### Setting the volume per atom of InP (zinc blende) through the biaxial strain in the (001) plane

The goal is a volume per atom of 24.81 Å³ for InP (zinc blende), within 0.04 Å³. We look for the biaxial strain in the (001) plane that gives it. The runs use Vashishta in LAMMPS 22 Jul 2025. There are runs at -2, -1, 0, +1 and +2 %. Those are the only settings we can use.

First try: 0 %. That gives 25.26 Å³. Right now we are too high. From physics, stretching a crystal usually gives it more volume. So the next run should use -2 %. That run gives 24.81 Å³. This is close enough to 24.81 Å³. We are done, after two runs.